Search for the pressure that brings the mean nearest-neighbour distance of ScNbO4 (P-4m2) to 1.9990 Å, within 0.0006 Å, using PBEsol calculations in GPAW. We are restricted to 0, 3, 6 and 9 GPa. Any other setting cannot be run.

At 9 GPa the result is 1.9920 Å. The result is too low, and pressure usually brings the atoms closer together. Moved to 3 GPa accordingly, which gives 1.9976 Å. Still short of the target after the last step, so further in the same direction, to 0 GPa. Result: 2.0006 Å. The target of 1.9990 Å lies between the results of the neighbouring settings 0 GPa and 3 GPa. Both fall outside tolerance, so the search stops here. 3 GPa is the nearer, at 1.9976 Å. A straight line between them meets the target at roughly 1.6 GPa.